The density of states near the Fermi level of TaNbN2 (P-6m2) is to be brought to 0.59 states/eV per atom, within 0.02 states/eV per atom. The required thickness of a film with (11-20) faces is found by runs with r2SCAN+SOC, done in the unnamed plane-wave code. For the structures, an earlier relaxation with PBEsol was used. Runs are possible only at 4.4, 5.9, 7.4 and 8.9 Å.

At 5.9 Å, a first value of 0.52 states/eV per atom is obtained. This is too low. From one run, the direction is not known. So a second run is made at 4.4 Å. It gives 0.60 states/eV per atom. The tolerance is met, so no further runs are needed.